This protocol describes a search for the biaxial strain in its plane at which the mean nearest-neighbour distance of PbO (single layer) equals 2.3830 Å within 0.0010 Å. All runs use PET-OMat-S in UPET. Each run must use one of the settings 0, +0.75, +1.5 and +3 %. Other settings are not available.

We start at 0 % and obtain 2.3555 Å.

Known from physics: stretching a crystal usually moves its atoms apart. With the current value too low, the search moves to +1.5 % and obtains 2.3694 Å.

A straight line through the last two runs reaches the target at about +2.97 %. The nearest available setting is +3 %, which gives 2.3835 Å.

That is close enough to the target, and no further run is needed.